I searched for the biaxial strain in the (11-20) plane at which the calculated Drude plasma energy of Zn (hcp) equals 8.84 eV within 0.02 eV. All runs used r2SCAN in the unnamed plane-wave code. I could run the calculations only at the following settings: 0, +1.5, +3 and +4.5 %.

The first run, at 0 %, gave 9.15 eV.

Since the first result, taken at the outermost setting, was too high, only one direction was left to explore. The next run used +1.5 % and returned 9.06 eV.

A straight line through the last two runs reaches the target at about +5.2 %. The nearest available setting is +4.5 %, and it gave 8.84 eV.

This is within the tolerance, so the search ended there after three runs.